# Pressure as a control on the lattice parameter c of PHF2 (P2_12_12_1)

Goal: a lattice parameter c of 7.3586 Å for PHF2 (P2_12_12_1), within 0.0300 Å, by choice of pressure. The runs are done with PET-OMat-S+D3(BJ) in UPET. The calculations can be set up for the following settings and no others: 0, 1.5, 3 and 6 GPa.

The first run, at 0 GPa, gives 7.7646 Å. So far the result is too high. We know that pressure usually shortens the lattice parameters. This points to 1.5 GPa as the next setting, which gives 7.5095 Å. A straight line through the last two runs reaches the target at about 2.4 GPa. The nearest available setting is 3 GPa, which gives 7.3622 Å. The target is reached at 3 GPa, with 7.3622 Å. This took three runs.